This brief looks among 9 crystals of space group I-42m for one with a formation energy of −1.11 eV/atom, with a tolerance of 0.10 eV/atom. Runs use r2SCAN in the unnamed code, one candidate at a time. The table below lists the volume per atom of every candidate, taken from earlier calculations.

| candidate | volume per atom (Å³) |
|---|---|
| ZnAu2SnTe4 | 31.581 |
| ZrZnCu2Se4 | 23.086 |
| CdAg2SnTe4 | 33.962 |
| ZnAu2SnSe4 | 26.027 |
| LaYGa2O6 | 11.323 |
| ScGaCu2S4 | 19.672 |
| ZnAu2SnS4 | 22.591 |
| BaCaZr2O6 | 13.955 |
| ZnGa2SiN4 | 10.783 |

Guide for the choice: in earlier results for crystals of space group I-42m, crystals with a larger volume per atom have mostly had a higher formation energy.

1. The search begins with LaYGa2O6, with a formation energy of −2.93 eV/atom.
2. Since the value falls short, I move to a larger volume per atom and choose ZrZnCu2Se4 (23.086 Å³). The result is −0.77 eV/atom.
3. The linear estimate from the last two runs is a volume per atom near 21.234 Å³. The closest remaining candidate is ZnAu2SnS4, at 22.591 Å³. It gives −0.32 eV/atom.
4. Contrary to the rule of thumb, the result for ZnAu2SnS4 drifted away from the target. The volume per atom is not the only factor. To bring the value down toward the target, a crystal with a smaller volume per atom is chosen next: ScGaCu2S4, at 19.672 Å³, which gives −1.04 eV/atom.

That puts it within the tolerance of the target, so this is the crystal sought, found after four runs.